Question: at what pressure does the change in volume per atom of HgTe (zinc blende) reach -8.005 %, within 0.400 %? I answered this with r2SCAN calculations in VASP. The setting can only take the values 2, 4, 6 and 8 GPa.

Starting at 6 GPa gives -10.636 %.

Too low. With a single point the direction is unknown, so a second run at 4 GPa: -7.800 %.

That is within the tolerance of the target, so the search stops here after two runs.

For exactly -8.005 %, interpolation between the runs gives about 4.14 GPa.